## Setting the mean nearest-neighbour distance of ZnSnSb2 (I-42d) by varying the pressure

At what pressure does the mean nearest-neighbour distance of ZnSnSb2 (I-42d) reach 2.677 Å, to within 0.004 Å? We answer this with MACE-MPA-0 calculations in MACE. Calculations are available only at 0, 1, 2 and 4 GPa, so the answer has to be one of these settings.

The search opens with a run at 0 GPa, which gives 2.708 Å.

The value so far is too high. Since pressure usually brings the atoms closer together, the next setting to try is 2 GPa, which gives 2.670 Å.

The results at 0 GPa and 2 GPa bracket the target. A run at 1 GPa, between them, yields 2.688 Å.

The results for the adjacent settings 1 GPa and 2 GPa straddle 2.677 Å, and neither is close enough. Of the two, 2 GPa is nearer, giving 2.670 Å. Drawing a straight line between the two results, one would expect to reach the target at about 1.6 GPa.